### Adjustment of the bulk modulus of LiCoO2 (R-3m) by share of Li replaced by Na

This entry records the search for the share of Li replaced by Na at which the bulk modulus of LiCoO2 (R-3m) reaches 158.4 GPa, within 0.8 GPa. Each run is a PBEsol calculation performed in VASP. Calculations are available only at the following settings: 0, 33.3, 66.7 and 100 %.

The search begins at 66.7 %, where the result is 154.2 GPa.
Being too low, this value calls for a second run, since the direction cannot be inferred from one point. At 33.3 % the result is 156.1 GPa.
Since the value approached the target without reaching it, the next setting, 0 %, lies further in the same direction. The result is 160.3 GPa.
The target of 158.4 GPa is not reached within the tolerance at any available setting. It falls between the values obtained at 0 % and 33.3 %, which are neighbours in the list of settings. The setting 0 % gives the nearest value, 160.3 GPa, and linear interpolation suggests about 15 % for the target.